Finding a crystal with a chosen elastic constant C33 among crystals that contain boron

Out of 8 crystals that contain boron, I looked for one with an elastic constant C33 of 391 GPa, within 10 GPa. Each candidate was calculated in turn using SevenNet-l3i5 in SevenNet. The table below lists the volume per atom of each candidate, taken from earlier calculations.

```
candidate,volume per atom (Å³)
NbMoB4 (P6/mmm),9.10
AlBAs2 (R3m),18.90
ZrRu3B2 (P6/mmm),12.81
InAg2BS4 (I-4),20.83
AlB2As3 (P3m1),16.40
LiBS2 (P3m1),15.04
Cr4FeCoB4 (P4/m),8.89
InB3N4 (P3m1),8.00
```

Among crystals that contain boron, previous results show that the elastic constant C33 is mostly lower where the volume per atom is larger, so the choice was guided by the volume per atom.

1. The calculation for LiBS2, the first candidate, gives 138 GPa.
2. Since the result is too low, I moved to Cr4FeCoB4, whose volume per atom is smaller at 8.89 Å³, and this gives 425 GPa.
3. Based on a straight line through the last two results, the volume per atom needed is about 9.62 Å³. The closest remaining candidate is NbMoB4 (9.10 Å³), giving 410 GPa.
4. Since the result is too high, I moved to ZrRu3B2, whose volume per atom is larger at 12.81 Å³, and this gives 396 GPa.

This is within the tolerance, so this crystal is the one that was being looked for.